This search targets a density of 10.138 g/cm³ (within 0.010 g/cm³) for AgMo4 (Fmmm), varying the strain along [010] under uniaxial stress. All runs use PET-MAD-S 1.6 in UPET 0.3.1. Runs can be performed at -1.5, 0, +1.5 and +3 %, but not at any intermediate setting.

The first calculation, at -1.5 %, yields 10.200 g/cm³. So far the value is too high. We know that stretching a crystal usually lowers its density, so the search continues with +1.5 % and obtains 10.078 g/cm³. A linear estimate from the last two results points to about 0.0 %, so we run at 0 % and obtain 10.140 g/cm³. That result meets the target of 10.138 g/cm³ within the tolerance, and we stop after three runs.